### A search over biaxial strain in the (001) plane for a chosen strain normal to the plane of WMo2 (Fmmm)

To find the biaxial strain in the (001) plane at which WMo2 (Fmmm) had a strain normal to the plane of 1.1 %, within 0.2 %, a series of SevenNet-l3i5 calculations was run in SevenNet. The calculations were restricted to the settings -1.5, -0.75, +0.75 and +1.5 %, and no other values were accessible.

A first run was made at -1.5 % and gave 2.3 %. Because a crystal that is stretched in a plane usually gets thinner across it, and the value obtained so far was too high, the appropriate next setting was -0.75 %. It gave 1.1 %. This was within the tolerance, and the search ended there.